This brief looks among 14 crystals that contain magnesium for one with a maximum zone-centre phonon frequency without LO shift of 686.70 cm⁻¹, with a tolerance of 20.00 cm⁻¹. Runs use LDA in SIESTA, one candidate at a time.

Known mean nearest-neighbour distances from earlier calculations, one per candidate:

```
candidate,mean nearest-neighbour distance (Å)
Mg2PBr (R3m),2.4896
MgS (zinc blende),2.4407
Mg2Bi (I4/mmm),3.1862
MgSnO3 (R-3),2.0379
MgGeAs2 (I-42d),2.4815
MgZnSi2O6 (R3),1.8062
MgB2 (P6/mmm),2.0009
Mg2Bi (P-6m2),3.0829
MgO (rock salt),2.0934
MgSe2 (I4/mmm),2.6925
MgMnTe2 (P3m1),2.6961
MgHf2ZnO6 (R3),2.0115
MgBi (WC type),3.1186
Mg3Sb2 (P-3m1),2.8607
```

Within crystals that contain magnesium, earlier results link a larger mean nearest-neighbour distance to a lower maximum zone-centre phonon frequency without LO shift in most cases. I let this steer the search.

Starting with MgZnSi2O6, I obtain 801.87 cm⁻¹. That is too high, so I turn to a crystal with a larger mean nearest-neighbour distance: MgSnO3, at 2.0379 Å. It gives 630.92 cm⁻¹. From a straight line through the two latest results, the target lies near a mean nearest-neighbour distance of 1.9623 Å. MgB2, with 2.0009 Å, is closest and gives 700.63 cm⁻¹. This crystal fits the requirement. Search complete.